This section looks for a bulk modulus of 86 GPa, to within 8 GPa, among 13 crystals of space group Cm that contain carbon. The bulk modulus of each candidate is computed separately with PET-OMat-S in UPET. The formation energy of each candidate, known from earlier calculations, is listed below.

```
candidate,formation energy (eV/atom)
HfNb5C5,-0.666
Si9SnC2,0.229
Nb3AlC2N2,-0.457
Ta5VC2N4,-0.882
GeSn2C,0.572
Si7C5,0.463
HfVSi8C10,-0.115
CrW2MoC4,-0.115
Si6SnC,0.207
Si4Ge3SnC2,0.274
Nb3CrC2N2,-0.502
Si4SnC5,-0.008
Si5Ge4PbC2,0.316
```

Among crystals of space group Cm that contain carbon, a higher formation energy has mostly gone with a lower bulk modulus in earlier results, and the search uses this as a guide.

A first calculation for HfVSi8C10 gives 193 GPa.

This is too high, so a crystal with a higher formation energy is next: Si5Ge4PbC2, with a formation energy of 0.316 eV/atom. It gives 82 GPa.

With a result inside the tolerance, this is the crystal sought, found after two runs.